Using HSE06+D3 in VASP, candidates from 11 crystals of space group R-3m that contain tellurium are calculated one after another to find a volume per atom of 32.053 Å³, within 0.400 Å³. The following table gives the mean atomic mass of each candidate, which is already known.

```
candidate  mean atomic mass (u)
Bi2TeSe2                  140.7
Bi2Te2Se                  150.4
P2Te2S                     69.8
Sb2Te2Se                  115.5
Sc2Te2S                    75.4
Sb2TeSe2                  105.8
Bi2Te2S                   141.0
Bi2TeS2                   121.9
Bi2Te3                    160.2
La2Te2S                   113.0
P2Te2Se                    79.2
```

Among crystals of space group R-3m that contain tellurium, a higher mean atomic mass has mostly gone with a larger volume per atom in earlier results. The choice of candidates follows this trend. The first candidate is P2Te2Se, with a volume per atom of 23.603 Å³. Since the result is below the target, the next candidate has a higher mean atomic mass. The choice is Bi2Te2S (141.0 u), which gives 31.448 Å³. Drawing a straight line through the two latest results gives a mean atomic mass of about 145.8 u. Among the remaining crystals, Bi2Te2Se (150.4 u) is nearest, with a result of 32.578 Å³. Based on the results so far and the selection rule, the crystal sought should have a mean atomic mass between 141.0 u and 150.4 u. None of the candidates not yet tried lies there, so the search closes after three runs without a match. The closest computed value belonged to Bi2Te2Se: 32.578 Å³.